# The biaxial strain in the (010) plane at which Zn3HgSe2S2 (Amm2) reaches a set density

This section looks for the biaxial strain in the (010) plane that gives Zn3HgSe2S2 (Amm2) a density of 5.550 g/cm³, within 0.009 g/cm³. All runs use WC in SIESTA. Calculations are available only at -1, 0, +1 and +2 %.

A first calculation at 0 % yields 5.614 g/cm³.

A result that is too high calls for a change of setting. The change is chosen because stretching a crystal usually lowers its density. +2 % is taken next. It yields 5.487 g/cm³.

The last two runs define a straight line. It meets the target at about +1.0 %. The next run is at +1 %, the nearest available setting, and gives 5.550 g/cm³.

The tolerance is met. The search took three runs in total.